We seek, among 11 crystals that contain phosphorus, a crystal whose minimum optical phonon frequency is 51.1 cm⁻¹, to within 1.0 cm⁻¹. Candidates are calculated one after another with PET-OMAD-S in UPET.

The following table gives the volume per atom of the candidates. The values come from earlier calculations.

| candidate | structure | volume per atom (Å³) |
|---|---|---|
| CaSiAsP | I2_12_12_1 | 22.3 |
| AlIn3As2P2 | Pmm2 | 25.4 |
| Na3PSe3 | P2_13 | 24.3 |
| LiYZnP2 | Pmmm | 16.2 |
| Al3In2P5 | R3m | 22.4 |
| In2BAsP2 | Imm2 | 20.8 |
| Ba2Hf2P3Cl3 | P-6m2 | 23.7 |
| GaBiSbP | Pmm2 | 27.0 |
| LaPO4 | I4_1/amd | 13.9 |
| Ga6Sb5P | Cm | 26.9 |
| Zr4AuP | P4/mcc | 19.3 |

Among crystals that contain phosphorus, a larger volume per atom has in earlier results mostly gone together with a lower minimum optical phonon frequency. The search draws on this tendency. We begin with GaBiSbP, which gives 48.8 cm⁻¹. This is too low, so a crystal with a smaller volume per atom comes next. It is Ga6Sb5P, with a volume per atom of 26.9 Å³, and it gives 38.9 cm⁻¹. Against the rule of thumb, Ga6Sb5P lies further from the target than before. The volume per atom is therefore not the only influence. The search goes on. The next candidate, Na3PSe3, has a smaller volume per atom of 24.3 Å³, since the last result was too low. It gives 50.5 cm⁻¹. The result falls within the tolerance around the target. This crystal is therefore the one looked for, found after three runs.